Matching a chosen ionisation energy among films that contain selenium: a worked exercise

The task is to find, among 10 films that contain selenium, a crystal with an ionisation energy of 5.22 eV, within 0.06 eV. The ionisation energy is computed for one candidate after another, using r2SCAN in VASP 6.6.1. The table lists the mean nearest-neighbour distance of each candidate. These values come from earlier calculations.

| candidate | crystal structure | film | mean nearest-neighbour distance (Å) |
|---|---|---|---|
| BaSe(110) | rock salt | 13.9 Å | 3.214 |
| Ge4SnTe4Se(11-20) | R3m | 4.2 Å | 2.732 |
| Cd4TeSeS2(010) | Cm | 8.6 Å | 2.554 |
| Pb3Se2S(11-20) | P-3m1 | 8.5 Å | 2.798 |
| ZnCdSe2(11-20) | P3m1 | 8.3 Å | 2.463 |
| Cu2SiSeS2(010) | Imm2 | 5.5 Å | 2.173 |
| LuAgSe2(001) | P2_12_12_1 | 13.4 Å | 2.642 |
| MgCdSeS(11-20) | P3m1 | 4.2 Å | 2.430 |
| HfTiSe4(010) | P2_1/m | 7.7 Å | 2.455 |
| TlSe(101) | I4/mcm | 8.1 Å | 2.747 |

Earlier results for films that contain selenium show a trend. Those with a larger mean nearest-neighbour distance mostly have a lower ionisation energy. We use this to guide the choice.

The search begins with ZnCdSe2(11-20), which gives 6.11 eV. That value is too high. A larger mean nearest-neighbour distance should help, so we try TlSe(101) (2.747 Å). The result is 5.21 eV. This lies within the tolerance. The search therefore stops at this crystal.